The aim of this part of the work was to locate the biaxial strain in the (100) plane for which the onset of strong absorption of BeO (P4_2/mnm) equals 11.587 eV within a tolerance of 0.020 eV. The calculations were carried out with r2SCAN (shifted to the DD-RSH-CAM gap) in VASP 6.6.1. Since runs are possible only at 0, +1, +2 and +3 %, the answer is restricted to these values.

At 0 %, the initial run gives 11.874 eV. With the first run at the edge of the range giving too high a value, the search could continue in one direction only, and the run at +1 % then gave 11.716 eV. A straight line through the last two results reaches the target at about +1.8 %. The nearest available setting is +2 %, which gives 11.590 eV. This value lies within the tolerance, so the search was complete after three runs.